Finding the strain along [11-20] under uniaxial stress that gives ZnHgS2 (P3m1) a chosen transverse strain

We want the strain along [11-20] under uniaxial stress at which ZnHgS2 (P3m1) has a transverse strain of 0.3 %. A deviation of up to 0.1 % is acceptable. The calculations use PBE in VASP. Runs are available only at -2, -1, +1 and +2 %.

The starting point is +1 %. There the value is -0.3 %. So far the value is too low. We know that a crystal that is stretched in one direction usually shrinks across it. The search therefore moves to -1 %. The result is 0.3 %. This falls within the tolerance. No further runs are needed.